The task is to find the strain along [1-100] under uniaxial stress that gives TaWC2 (R-3m) a mean nearest-neighbour distance of 2.1979 Å within 0.0005 Å. Each run is a MACE-MPA-0 calculation in MACE 0.3.16. Only -1.2, 0, +1.2 and +2.4 % are available as settings for the runs.

A first calculation at 0 % returns 2.2051 Å. So far the value is too high. The next setting follows from the fact that stretching a crystal usually moves its atoms apart, which points to -1.2 %. Its result is 2.1976 Å. That result is within the tolerance of the target, which ends the search. An interpolation between the runs puts the exact value of 2.1979 Å at roughly -1.15 %.